# Surface energy among films with (010) faces

Out of 12 films with (010) faces, which one has a surface energy of 0.855 J/m² (within 0.010 J/m²)? To find out, we calculated the surface energy for the candidates one after the other, using Stillinger-Weber in LAMMPS. We start from the mean nearest-neighbour distances of the candidates, which were calculated before:

| candidate | crystal structure | film | mean nearest-neighbour distance (Å) |
|---|---|---|---|
| Cd3Se2S(010) | Imm2 | 19.1 Å | 2.56 |
| ZnCd3Te2Se2(010) | Cm | 11.1 Å | 2.60 |
| Zn5Te4Se(010) | Cm | 8.5 Å | 2.57 |
| Zn3TeSeS(010) | Cm | 8.2 Å | 2.43 |
| ZnCd2Hg2S5(010) | Cm | 8.1 Å | 2.46 |
| Cd3Te2Se(010) | Imm2 | 20.6 Å | 2.69 |
| Zn2SeS(010) | Pmc2_1 | 6.7 Å | 2.39 |
| ZnCdSeS(010) | Pmc2_1 | 21.1 Å | 2.44 |
| Zn3Te2S(010) | Cm | 6.3 Å | 2.47 |
| Hg6Te5Se(010) | Cm | 6.8 Å | 2.73 |
| Cd4TeSeS2(010) | Cm | 10.7 Å | 2.58 |
| Zn5HgTe6(010) | Cm | 19.5 Å | 2.65 |

For films with (010) faces, a larger mean nearest-neighbour distance usually goes along with a lower surface energy, based on earlier results. This helped us choose the next candidate.

For ZnCd3Te2Se2(010), our first candidate, we get a surface energy of 0.659 J/m². That falls short of the target. Moving to a smaller mean nearest-neighbour distance, we tried ZnCdSeS(010) at 2.44 Å, which gives 0.816 J/m². A straight line through the last two results puts the target at a mean nearest-neighbour distance of about 2.40 Å. Of the candidates left, Zn2SeS(010) comes nearest (2.39 Å), and it gives 0.857 J/m². So this is the crystal we were looking for.